The aim is to identify, from 17 crystals that contain silicon, a crystal whose density equals 4.7 g/cm³ with a tolerance of 0.3 g/cm³. Candidates are calculated one after another with SCAN in VASP. The table below lists the previously known mean atomic mass of each candidate.

```
candidate	structure	mean atomic mass (u)
La3AgSiS7	P6_3	64.76
WSi2	P6_222	80.00
Si2GeSn	P-4m2	61.88
MoSiC2	P6_3mc	37.01
RuSi	P2_13	64.58
SiGeO4	P321	27.45
CdSiAs2	I-42d	72.58
ZrCo6SiGe5	P6mm	64.31
Cr3Si	Pm-3n	46.02
VFe2Si	Heusler	47.68
MgSiP2	I-42d	28.58
ZrSiC2	P3m1	35.83
Ru6SiGe2	P-6	86.64
SiPbO4	Cmmm	49.88
SiO2	P6_222	20.03
CoNi2RuSi8	Cmmm	41.84
CoPtSi	half-Heusler	94.03
```

Previous results for crystals that contain silicon reveal a positive correlation: those with a higher mean atomic mass mostly exhibit a higher density. This informs the order of evaluation.

1. The first candidate, SiGeO4, gives a density of 2.7 g/cm³.
2. Since the result lies below the target, the next candidate should have a higher mean atomic mass. The choice is CoNi2RuSi8 (41.84 u), giving 5.3 g/cm³.
3. The last two results, joined by a straight line, point to a mean atomic mass of about 38.52 u. Among the candidates left, MoSiC2 is nearest, with 37.01 u, and gives 5.3 g/cm³.
4. As this exceeds the target, a crystal with a lower mean atomic mass is chosen next: ZrSiC2, with 35.83 u, which gives 4.5 g/cm³.

This crystal thus satisfies the target, and the search ends after four runs in total.